### Selecting one of the crystals that contain hafnium by its formation energy

The aim was to find, among 13 crystals that contain hafnium, a crystal whose formation energy is -0.438 eV/atom to within 0.100 eV/atom. Each candidate was calculated separately using PBEsol in Quantum ESPRESSO 7.5.

For each candidate, the mean nearest-neighbour distance from earlier calculations is as follows.

\begin{tabular}{lr}
\hline
candidate & mean nearest-neighbour distance (Å) \\
\hline
Hf2CN (P4/mmm) & 2.28 \\
ZrHfO4 (R-3m) & 2.18 \\
Zr3Hf (Cu3Au type) & 3.15 \\
HfAlPd2 (I4/mmm) & 2.75 \\
Hf2TiNbN4 (Pmmm) & 2.18 \\
Zr5HfC3N3 (Cm) & 2.28 \\
Y2HfGeO7 (Cm) & 1.91 \\
Zr2HfCN2 (P3m1) & 2.27 \\
Zr2HfTiSe8 (R3m) & 2.63 \\
BaSrHf2Au4Bi4 (R3m) & 2.90 \\
Sr2HfTiO6 (P4/mbm) & 2.10 \\
HfTiRu2N2 (Pm) & 2.06 \\
HfWO5 (I4mm) & 1.87 \\
\hline
\end{tabular}

Among crystals that contain hafnium, a larger mean nearest-neighbour distance has generally gone together with a higher formation energy in earlier results. The selection here is guided accordingly. The calculation for Zr2HfTiSe8, the first candidate, gives -1.005 eV/atom. That is too low, so the next candidate should have a larger mean nearest-neighbour distance: HfAlPd2, at 2.75 Å. It gave -0.841 eV/atom. A linear estimate from the last two results points to a mean nearest-neighbour distance near 3.04 Å. The closest remaining candidate is Zr3Hf, at 3.15 Å, which gives 0.038 eV/atom. Draw a straight line through the last two points. It reaches the target at a mean nearest-neighbour distance of roughly 2.93 Å. BaSrHf2Au4Bi4, at 2.90 Å, is the closest match left. It gives -0.376 eV/atom. That matches the target of -0.438 eV/atom, so this crystal is the one looked for.